For BaZrO3 (cubic perovskite), the share of O replaced by N is varied until the distance to the site's neighbours is 2.128 Å within 0.002 Å. Each run is a SevenNet-l3i5 calculation in SevenNet. Runs are possible only at 0, 4.76, 8.33 and 16.67 %.

A first calculation at 4.76 % yields 2.134 Å. Too high. With one point the direction is unknown, so the next run is at 0 %, giving 2.128 Å. This is within the tolerance, so the search ends.